This search determines the biaxial strain in the (10-10) plane that brings the maximum zone-centre phonon frequency without LO shift of Pd (hcp) to 208.21 cm⁻¹ (tolerance 1.00 cm⁻¹). Each run is a PET-OMAD-S calculation in UPET 0.3.1. Runs are available only at -2, -1, 0, +1 and +2 %.

Run 1 at +1 %: 217.38 cm⁻¹.

The value exceeds the target. With a single point the direction is unknown, so the next run is at 0 %, giving 225.30 cm⁻¹.

The last two results, joined by a straight line, point to about +2.2 %. We run the nearest available setting, +2 %, and obtain 208.31 cm⁻¹.

The value falls inside the tolerance, and the search ends here.